Among 11 crystals of three elements, the one with a refractive index of 2.32, within 0.05, was sought. The refractive index was calculated for one candidate at a time with PBEsol in VASP.

For each candidate, the band gap is known from previous calculations and is shown in the table below.

```
candidate	band gap (eV)
HfTiO4 (P2/c)	2.85
CsTaO3 (cubic perovskite)	1.78
TiZnN2 (I-42d)	1.63
NaAgCl2 (R3m)	1.94
ZnGeO3 (R3c)	1.66
NaBiF6 (R-3)	3.07
Ti2SiO6 (C2)	3.63
Mg6Te5Se (P31m)	2.27
LiScO2 (Pnma)	4.24
NaLi3I4 (Pm-3m)	4.04
TaTl3Se4 (I-43m)	2.01
```

The selection was guided by earlier results for crystals of three elements, in which a larger band gap is mostly accompanied by a lower refractive index.

The calculation for CsTaO3, taken first, gave 2.54.

A crystal with a larger band gap was needed after this high value, and Mg6Te5Se, at 2.27 eV, was calculated, giving 2.34.

With this, the sought crystal was found after two runs in total.